Using Quantum ESPRESSO at the LDA level, I search for the pressure that brings the Fermi velocity of MnGa (P4/mmm) to 4.957 ×10⁵ m/s, with a tolerance of 0.007 ×10⁵ m/s. All structures were relaxed with PBE prior to the calculations reported here. The settings available to me were 0, 3, 6 and 9 GPa, and I have no results in between.

My first run, at 0 GPa, gives 4.849 ×10⁵ m/s. My first result, obtained at one limit of the settings, was below the target. With only one direction left to explore, I ran 3 GPa next and obtained 4.915 ×10⁵ m/s. Drawing a straight line through the two most recent results, I place the target at about 4.9 GPa. The calculation at 6 GPa, the closest setting available, yields 4.959 ×10⁵ m/s. This matches the target of 4.957 ×10⁵ m/s within the tolerance, so I stopped the search after three runs.